**Biaxial strain in the (100) plane needed for a chosen volume per atom in Al3Ga2As3P2 (Imm2)**

Goal: find the biaxial strain in the (100) plane that gives Al3Ga2As3P2 (Imm2) a volume per atom of 21.576 Å³, to within 0.050 Å³. Each run is a PBE calculation in VASP. We can only run the calculations at -3, -2, -1 and 0 %.

At 0 %, the first run gives 22.466 Å³.

Because stretching a crystal usually gives it more volume, a result that is too high calls for a move toward −1 %. That run gives 22.146 Å³.

The linear estimate is about −2.8 %. We use −3 %, the nearest setting, and obtain 21.543 Å³.

This lies within the tolerance of the target. The search took three runs.